Locating the share of Ge replaced by Si at which Ge2CSO (Cc) attains a target Debye temperature

Calculations with MACE-MPA-0, performed in MACE 0.3.16, are used to determine the share of Ge replaced by Si at which the Debye temperature of Ge2CSO (Cc) equals 500.5 K to within 10.0 K. Calculations are available only at the following settings: 25, 50, 75 and 100 %.

The first run, at 100 %, gives 534.6 K. The initial calculation was made at an extreme setting and produced a value above the target. This leaves only settings on one side, and the search proceeds to 75 %, for which the result is 460.0 K. The search ends without a setting that satisfies the tolerance. Between the neighbouring settings 75 % and 100 % the result passes the target of 500.5 K, but neither is close enough. The best available is 100 %, at 534.6 K. Linear interpolation places the target at about 89 %.